The target is a mean nearest-neighbour distance of 2.462 Å ± 0.001 Å for Pt2Si (I4/mmm). The biaxial strain in the (100) plane is varied, and each setting is evaluated with r2SCAN in VASP 6.6.1. No settings other than 0, +1.2, +2.4 and +3.6 % are accessible in the calculations.

An initial calculation at 0 % resulted in 2.473 Å. The first run was made at the extreme end of the available settings, and its result was too high. Only settings on one side therefore remain, and +2.4 % was taken next. It gave 2.461 Å. With this result inside the tolerance, the search was concluded after two runs. If exactly 2.462 Å is required, interpolation between the runs gives a setting of about +2.20 %.